Search for the strain along [001] under uniaxial stress that gives Al6SbAs3P2 (Cm) the wanted mean nearest-neighbour distance

At which strain along [001] under uniaxial stress does the mean nearest-neighbour distance of Al6SbAs3P2 (Cm) reach 2.440 Å, within 0.001 Å? This was determined with PBE calculations in the unnamed plane-wave code. At -0.8, 0, +0.8 and +1.6 %, and at no other setting, runs could be performed.

A value of 2.445 Å is obtained in the first run, at 0 %.

It is known that stretching a crystal usually moves its atoms apart. With the current value too high, -0.8 % is chosen next and yields 2.440 Å.

Since this is within the tolerance, no further runs are needed, and the search is complete after two runs.